### Matching a required band gap within crystals of space group R3m

I want to find which of the 12 crystals of space group R3m reaches a band gap of 1.927 eV, within 0.200 eV. To answer this I calculate one candidate at a time with LAK in VASP. All structures used here had already been relaxed with PBE.

I start from the mean atomic mass, which is available for all candidates:

```
candidate    mean atomic mass (u)
ZrTaSiC                        78
Al2O3                          20
Ga7As2P5                       57
Al5Ga2As5P2                    51
YSc4Al2N7                      30
AlBP2                          25
RbClO3                         34
Mg2ZnCdO4                      36
GaIn4Sb5                      114
GaInAs2                        84
SiGeSn3                        91
CsRbCl2O6                      39
```

Earlier results for crystals of space group R3m show that those with a higher mean atomic mass mostly have a smaller band gap. This relation guides the choice among the candidates. For Mg2ZnCdO4, the first candidate, I get 2.139 eV. Above the target, so next comes Al5Ga2As5P2, whose mean atomic mass is higher at 51 u. It gives 1.850 eV. The result meets the target value 1.927 eV, so this is the crystal I was looking for.